For Ge5SnN8 (Pm), we look for the share of Ge replaced by Si at which the longitudinal speed of sound comes to 8.21 km/s within 0.07 km/s. All runs use PET-OMat-S+D3(BJ) and are done in UPET. Runs can be done at 40, 60, 80 and 100 %, but not at any setting in between or beyond.

At 40 %, the first result is 7.18 km/s. Starting at one end of the range gave a value below what we want. From here the search can only go one way, so we try 80 %. The result is 8.23 km/s. This result is close enough, so no further runs are needed.